## The film height of Nb2CO2 (single layer) as the biaxial strain in its plane is varied

Using PBEsol in CP2K, we searched for the biaxial strain in its plane at which Nb2CO2 (single layer) has a film height of 4.58 Å, within 0.01 Å. Only -2, -1, 0, +1 and +2 % are available as settings for the runs.

The first run, at 0 %, gives 4.63 Å. Too high. The next run, at +1 %, shows which way to go: it gives 4.58 Å. This is within the tolerance, and the search ends.